**Finding the pressure at which Si3GeO8 (Pmmm) reaches a target lattice parameter c**

At what pressure is the lattice parameter c of Si3GeO8 (Pmmm) equal to 6.013 Å, within 0.005 Å? We answer with rigid-ion Morse runs in LAMMPS 22 Jul 2025. Runs are possible only at 0, 5, 10 and 15 GPa.

Run 1, at 0 GPa, gives 6.117 Å. So far the result is too high, and pressure usually shortens the lattice parameters. This points to 5 GPa, which gives 6.078 Å.

A straight line through the last two runs reaches the target at about 13.3 GPa. The nearest available setting is 15 GPa, which gives 6.011 Å. Within tolerance at 15 GPa, with 6.011 Å. Total: three runs.